## Selection among films that contain antimony by electron affinity

The search covers 9 films that contain antimony. Its aim is an electron affinity of 4.101 eV, within 0.050 eV. Each step is one calculation with LDA in CP2K 2026.2.

Earlier calculations provide the band gap for all candidates. The table gives them.

```
candidate        crystal structure    film  band gap (eV)
AlBSb2(11-20)                  R3m   8.1 Å          0.416
NaMgSb(001)                 P4/nmm   7.6 Å          1.210
BiSbTe2S(010)                   Pm  10.5 Å          0.404
BSbO4(100)                     I-4   4.8 Å          3.261
Al5SbAs2P2(010)               Imm2   8.1 Å          0.664
GaInSbP(11-20)                P3m1   4.2 Å          1.325
AlGa4Sb5(100)                 Imm2   8.7 Å          0.586
GaSb(110)              zinc blende  13.0 Å          0.413
Ga2BSb2As(100)                Imm2   4.0 Å          0.924
```

This search draws on earlier results for films that contain antimony. In those, the electron affinity was mostly smaller when the band gap was larger. The next candidate is chosen accordingly.

The search starts with NaMgSb(001). The result is 2.200 eV. The result falls short. Next comes BiSbTe2S(010), with a smaller band gap of 0.404 eV. The calculation gives 4.638 eV. The linear estimate from the last two results is a band gap of roughly 0.582 eV. AlGa4Sb5(100), with 0.586 eV, is the closest of those left, and its result is 4.138 eV. The crystal matches the target within the tolerance. No further candidates are needed.